### Which of the crystals of space group P-43m has the longitudinal speed of sound we want

Here's the question. We have 17 crystals of space group P-43m. Which one has a longitudinal speed of sound of 5.6 km/s, within 0.2 km/s? We calculate the longitudinal speed of sound with PET-OMat-S in UPET 0.3.1, one candidate at a time.

We already know the volume per atom of each candidate from earlier calculations. Here they are.

\begin{tabular}{lr}
\hline
candidate & volume per atom (Å³) \\
\hline
Rb4MoS4 & 34.4 \\
MnPtSb & 20.7 \\
B4PN3 & 7.4 \\
Li4Ga4Si3Ge & 17.2 \\
Al4PN3 & 12.9 \\
Li4Ga4SiGe3 & 17.7 \\
Ga4SbAs3 & 25.4 \\
V3MnFe4Co4Si4 & 11.2 \\
Al4AsP3 & 21.5 \\
Zn4TeSe3 & 25.1 \\
Si3Sb4 & 28.6 \\
Ti4NiPt3Si4 & 16.4 \\
Nb4Co4SiGe3 & 15.4 \\
Ti4PdPt3Ge4 & 17.8 \\
In4AsP3 & 27.2 \\
Lu3YNi4Sb4 & 20.6 \\
Zr3HfPt4Ge4 & 19.8 \\
\hline
\end{tabular}

We look at earlier results for crystals of space group P-43m. Those with a larger volume per atom mostly show a lower longitudinal speed of sound. So we choose with that in mind.

The first run is V3MnFe4Co4Si4, and it gives 7.0 km/s.

Too high. So next we want a larger volume per atom. That's Nb4Co4SiGe3, at 15.4 Å³. It gives 6.3 km/s.

From the last two points, a straight line gives a volume per atom of roughly 19.6 Å³. Zr3HfPt4Ge4 is closest among the rest, at 19.8 Å³. We get 4.5 km/s.

A linear estimate from the last two results says: volume per atom near 17.1 Å³. The nearest candidate left is Li4Ga4Si3Ge, with 17.2 Å³. Result: 5.7 km/s.

Good. This is the crystal we wanted.